The volume per atom of GaIn4As5 (Cm) depends on the share of In replaced by Al, and PET-MAD-S 1.6+D3(BJ) runs in UPET are used to find where it reaches 25.117 Å³, within 0.200 Å³. Runs are available only at the following settings: 0, 37.5, 50, 75 and 100 %.

Starting at 100 %, the run returns 22.553 Å³. With the first run at an end of the range and its value too low, only one direction is left to explore. The workflow continues with 50 %: 24.607 Å³.

The linear estimate from the last two runs is about 38 %. The run at 37.5 %, the closest available setting, gives 25.157 Å³. This value is close enough to the target, and the search stops here.